## Reaching a target volume per atom for SiGe5N8 (Pm) by adjusting the strain along [010] under uniaxial stress

In this example we search for a value of the strain along [010] under uniaxial stress. At that value, the volume per atom of SiGe5N8 (Pm) should be 12.11 Å³, give or take 0.01 Å³. We use PET-OMAD-S in UPET 0.3.1 for every run. Only the following settings can be chosen for a run: 0, +0.75, +1.5 and +2.25 %.

First we try 0 %. We obtain 12.04 Å³.

The current value is too low. Here the physics helps, since stretching a crystal usually gives it more volume. The next setting is therefore +1.5 %. It gives 12.14 Å³.

From the last two runs, a linear estimate gives about +1.05 %. The nearest available setting is +0.75 %. It yields 12.09 Å³.

The settings +0.75 % and +1.5 % are neighbours. The target of 12.11 Å³ lies between their results. Neither result is within the tolerance, though. The closer one is +0.75 %, with 12.09 Å³. A straight line between the two results reaches the target at about +1.05 %.

The next table repeats each run from the steps above. The rows follow the order of the runs.

```
strain (%)  volume per atom (Å³)
0                          12.04
1.5                        12.14
0.75                       12.09
```